# Identification of a crystal with a given elastic constant C44 among crystals that contain titanium

Among 15 crystals that contain titanium, one is sought whose elastic constant C44 equals 111.9 GPa to within 3.0 GPa. Candidates are calculated in turn with r2SCAN, using VASP. Listed below is the volume per atom of each candidate, as found in earlier calculations.

```
candidate                  volume per atom (Å³)
Ti3Hg (Cu3Au type)                         17.5
TiCr3N4 (Pm-3m)                             9.2
TiMoN2 (P4/mmm)                             9.8
TiAs (rock salt)                           17.3
BaTiO3 (cubic perovskite)                  12.8
Ti3Sn (Cu3Au type)                         18.0
Ba2ZrTiO6 (P4mm)                           14.1
TiNiSn (half-Heusler)                      17.2
SrTiO3 (cubic perovskite)                  12.0
TiAs (P6_3/mmc)                            17.3
Ti2Co3Ir3 (R-3m)                           13.0
Ba2HfTiO6 (Fm-3m)                          13.6
TiAlRu2 (Heusler)                          13.9
Ti3Pd5 (P4/mmm)                            15.4
TiP (rock salt)                            15.5
```

Among crystals that contain titanium, a larger volume per atom has generally gone together with a lower elastic constant C44 in earlier results, and the search makes use of this. The first candidate is Ti3Sn, for which the elastic constant C44 comes out as 96.2 GPa. The value lies below the target. The search therefore turns to TiNiSn, whose volume per atom of 17.2 Å³ is smaller, and obtains 73.1 GPa. The calculation for TiNiSn does not follow the rule of thumb, as the result moves away from the target. Other factors besides the volume per atom are evidently involved, and further candidates are considered. As the result falls short of the target, the next candidate should have a smaller volume per atom. TiAlRu2, with 13.9 Å³, gives 99.1 GPa. A straight line through the preceding two results points to a volume per atom of about 12.3 Å³. The candidate nearest this value is SrTiO3 (12.0 Å³), for which 122.0 GPa is obtained. On a linear estimate from the two most recent results, the target corresponds to a volume per atom near 12.8 Å³. The closest remaining candidate is BaTiO3, at 12.8 Å³. Its result is 134.4 GPa. The result for BaTiO3 moved away from the target, contrary to the rule of thumb. The volume per atom is therefore not the only factor, and the search continues. Since the value is too high, Ba2HfTiO6 is calculated next, its volume per atom (13.6 Å³) being larger. The result is 113.4 GPa. Its value lies within the tolerance, and this crystal is accordingly the one that was sought. The search required six runs.